At which strain along [001] under uniaxial stress does the volume per atom of NiSe (P4_2/mmc) reach 18.134 Å³, within 0.007 Å³? Calculations with PBEsol in Quantum ESPRESSO answer this. Runs can be performed at -3, -1.5, 0, +1.5 and +3 % and at no other setting.

First run: −3 %, with 18.161 Å³.

With the first run at an extreme setting giving too high a value, the search can continue on one side only. It continues with 0 %, which gives 18.113 Å³.

A straight line through the last two runs reaches the target at about −1.3 %. The nearest available setting, −1.5 %, gives 18.133 Å³.

The result is within the tolerance, so the search stops here, after three runs.